The biaxial strain in the (10-10) plane required for a chosen in-plane stress in CuAgAu3Sn3 (P3m1)

We want the biaxial strain in the (10-10) plane at which CuAgAu3Sn3 (P3m1) has an in-plane stress of -1.467 GPa, to within 0.200 GPa. The runs use PBEsol in VASP. The available settings are -3, -1.5, +1.5 and +3 %. There are no runs at any other setting.

First run, at -3 %: -1.909 GPa.

We know that more stretching needs more tensile stress. With the current value too low, that points to +1.5 %, and the run there gives 0.946 GPa.

Since the target lies between the values at -3 % and +1.5 %, we pick -1.5 % from that range. Result: -1.144 GPa.

The results for -3 % and -1.5 %, two neighbouring settings, lie on either side of -1.467 GPa. Neither is within the tolerance. Closest is -1.5 %, at -1.144 GPa. Joining the two results with a straight line, the target is reached at about -2.1 %.